The volume per atom of FeNi3Pt2 (P4/mmm) as a function of biaxial strain in the (001) plane

Using PET-OMat-S in UPET 0.3.1, we search for the biaxial strain in the (001) plane that gives FeNi3Pt2 (P4/mmm) a volume per atom of 12.823 Å³, within a tolerance of 0.010 Å³. Keep in mind that the runs are limited to -2, -1, 0, +1 and +2 %.

A first run at 0 % comes out at 12.713 Å³. We are too low at the moment. Recall that stretching a crystal usually gives it more volume. Following that, we try +1 % next, which gives 12.773 Å³. Drawing a straight line through the last two results, we expect the target at about +1.8 %. At +2 %, the nearest setting we can use, the result is 12.820 Å³. This lands close enough to 12.823 Å³, and we stop.